**Finding the biaxial strain in the (0001) plane that gives SrAlGeH (P3m1) the wanted elastic constant C33**

The goal is an elastic constant C33 of 56.9 GPa for SrAlGeH (P3m1), within 0.5 GPa. We vary the biaxial strain in the (0001) plane and calculate each setting with PBEsol in Quantum ESPRESSO. We pick the answer from -1, 0, +1 and +2 %, because those are the only settings we can run.

We start at 0 % and get 60.5 GPa. Since the value is too high and one point gives no direction, we add a run at +2 %, which yields 53.8 GPa. A straight line through the last two runs reaches the target at about +1.1 %. The nearest available setting is +1 %, which gives 57.1 GPa. This meets the target of 56.9 GPa within the tolerance, which ends the search after three runs.